The target is a maximum zone-centre phonon frequency without LO shift of 577.1 cm⁻¹, within 20.0 cm⁻¹, among 11 crystals of space group I4/mmm. Calculations with HISS in the unnamed code were done for one candidate at a time. The volume per atom of each candidate is already known from earlier calculations and is listed in the table below.

| candidate | volume per atom (Å³) |
|---|---|
| MgZr3 | 22.7 |
| Ba2GeO4 | 14.5 |
| Ti3C2N | 9.6 |
| Zr3C2N | 12.5 |
| Zr3In | 22.6 |
| Pt3Re | 14.6 |
| Hf3C2N | 12.1 |
| Bi2SeO2 | 18.2 |
| Sr2SiO4 | 11.8 |
| Zr3Ag | 21.6 |
| Cd2SiO4 | 10.2 |

The choice of candidates was guided by earlier results for crystals of space group I4/mmm, in which a larger volume per atom is mostly accompanied by a lower maximum zone-centre phonon frequency without LO shift.

For the first candidate, Ti3C2N, the maximum zone-centre phonon frequency without LO shift is 718.9 cm⁻¹. The value is above the target, so the next candidate has a larger volume per atom. This is Zr3C2N (12.5 Å³), which gives 635.5 cm⁻¹. Based on a straight line through the last two results, the volume per atom needed is about 14.5 Å³. The closest remaining candidate is Ba2GeO4 (14.5 Å³), giving 572.5 cm⁻¹. This is within the tolerance, so this crystal is the one that was being looked for.